This entry seeks a crystal with a band gap of 1.61 eV, within 0.10 eV, among 15 films that contain aluminium. Each candidate is calculated in turn with r2SCAN, using the unnamed code. For each candidate, the mean nearest-neighbour distance has already been calculated. The values are as follows.

| candidate | crystal structure | film | mean nearest-neighbour distance (Å) |
|---|---|---|---|
| Al2Ga3Sb4As(100) | Imm2 | 8.6 Å | 2.5877 |
| MgAlInO4(11-20) | R3m | 6.6 Å | 1.9012 |
| AlGaO3(010) | Cc | 8.4 Å | 1.7243 |
| AlGa2In2P5(010) | Cm | 4.0 Å | 2.3283 |
| Al4GaSb5(11-20) | R3m | 8.7 Å | 2.6528 |
| AlGa8Ni6(0001) | R-3 | 9.7 Å | 2.3997 |
| AlCu(100) | – | 9 Å, Al at the surface | 2.4506 |
| Al7Cu9Pt2(100) | – | 9 Å, Pt at the surface | 2.4219 |
| AlInP2(11-20) | P3m1 | 10.0 Å | 2.3919 |
| Al2NiCu(110) | P4/mmm | 10.2 Å | 2.4658 |
| GaAlSb2(110) | I-42d | 13.0 Å | 2.6496 |
| AlGaIn2Sb4(010) | Cm | 6.8 Å | 2.7066 |
| Sc3AlCu2(101) | P4/mmm | 12.3 Å | 2.7213 |
| AlGaIn2P4(010) | Cm | 8.1 Å | 2.3895 |
| Al3Cu(010) | C2/m | 8.4 Å | 2.5933 |

The choice is guided by earlier results for films that contain aluminium, in which a larger mean nearest-neighbour distance is mostly accompanied by a smaller band gap.

The search begins with AlCu(100), which gives 0.00 eV. The value lies below the target, so MgAlInO4(11-20), whose mean nearest-neighbour distance of 1.9012 Å is smaller, is calculated next, giving 2.44 eV. With the result above the target, AlGa2In2P5(010) follows, having a mean nearest-neighbour distance of 2.3283 Å, which is larger. Its result is 2.23 eV. The value lies above the target, so AlGa8Ni6(0001), whose mean nearest-neighbour distance of 2.3997 Å is larger, is calculated next, giving 0.00 eV. Linear estimation from the last two results points to a mean nearest-neighbour distance near 2.3482 Å. AlGaIn2P4(010), whose mean nearest-neighbour distance is 2.3895 Å, is the closest left, and it gives 1.67 eV. The result falls within the tolerance of the target, so this is the crystal being sought.